Screening films with (100) faces for a target band gap

The search is for a crystal among 11 films with (100) faces whose band gap is 3.347 eV within 0.100 eV. Calculations with PBE in VASP 6.6.1 are done for one candidate at a time. For each candidate, mean nearest-neighbour distance is already known from earlier calculations and is listed here:

| candidate | crystal structure | film | mean nearest-neighbour distance (Å) |
|---|---|---|---|
| Zn4CdSe5(100) | I-4m2 | 8.2 Å | 2.46 |
| MgTa2O6(100) | P4_2/mnm | 4.8 Å | 1.89 |
| Al2Ga3InN6(100) | – | 10 Å, In at the surface | 1.91 |
| CuBiTeO(100) | P4/nmm | 8.1 Å | 2.35 |
| MgZnO2(100) | Pmn2_1 | 5.0 Å | 1.92 |
| TiTaN(100) | Cmmm | 3.5 Å | 2.08 |
| Fe2CoNi3(100) | C2 | 4.1 Å | 2.40 |
| GaIn2AsP2(100) | Imm2 | 4.2 Å | 2.42 |
| AuPdPt2(100) | – | 9 Å, Au at the surface | 2.77 |
| Cs2TeC2SN2(100) | – | 8 Å, Te at the surface | 1.86 |
| Ta2Nb5Mo3(100) | – | 8 Å, Ta at the surface | 2.71 |

Earlier results for films with (100) faces indicate that those with a larger mean nearest-neighbour distance mostly have a smaller band gap, and the choice was guided by this. AuPdPt2(100) was calculated first and gives 0.000 eV. This is too low, so a crystal with a smaller mean nearest-neighbour distance is taken next: MgZnO2(100), with a mean nearest-neighbour distance of 1.92 Å. It gives 2.189 eV. Too low a value is obtained, so the search moves to a smaller mean nearest-neighbour distance. Cs2TeC2SN2(100), at 1.86 Å, gives 3.534 eV. A straight line through the last two results puts the target at a mean nearest-neighbour distance of about 1.87 Å. Of the remaining candidates, MgTa2O6(100) comes nearest (1.89 Å), and it gives 3.314 eV. This crystal is thus the one that was sought, found after four runs.